We looked for a volume per atom of 17.532 Å³, within 0.600 Å³, among 12 crystals that contain sulfur. One candidate at a time was calculated with PET-OMat-S in UPET. For all candidates, the mean atomic mass is known in advance, as listed below.

\begin{tabular}{lrr}
\hline
candidate & structure & mean atomic mass (u) \\
\hline
TiS2 & fluorite & 37.3 \\
ZnPbS2 & P4/mmm & 84.2 \\
KInS2 & R-3m & 54.5 \\
Zn2Cd3Te2Se2S & Cm & 91.3 \\
MgCdHg2Te3S & Aem2 & 119.1 \\
Ta3VS10 & P4mm & 65.3 \\
Na8SeS3 & Pm-3m & 29.9 \\
Sn3SeS2 & Immm & 83.2 \\
ZrPbS3 & Pnma & 78.9 \\
Li2ZrNiS4 & P2/m & 36.5 \\
TiHS2 & Cmcm & 28.2 \\
ZnCd4Se2S3 & Imm2 & 76.9 \\
\hline
\end{tabular}

Among crystals that contain sulfur, a higher mean atomic mass mostly goes with a larger volume per atom, according to earlier results. We use this to guide the search.

The first calculation, for ZnCd4Se2S3, gave 26.213 Å³.

The last result exceeded the target. We therefore moved to a lower mean atomic mass and calculated TiS2 (37.3 u), obtaining 17.712 Å³.

It is therefore the crystal that was looked for. The search required two runs.